The question was at which biaxial strain in the (001) plane the volume per atom of Si4GeC3 (Pm) reached 12.811 Å³, within 0.030 Å³. We answered it with PBEsol calculations in the unnamed code. The answer had to come from runs at -2, -1, 0, +1 and +2 %. Those were the only settings allowed.

At 0 %, the first run gave 12.460 Å³. So far the result was too low. It is known that stretching a crystal usually gives it more volume. That pointed to +1 % as the next setting. The run gave 12.630 Å³. The linear estimate from the last two runs was about +2.1 %. The nearest setting we could use was +2 %. There the value was 12.814 Å³. This lay within the tolerance of the target, so we stopped.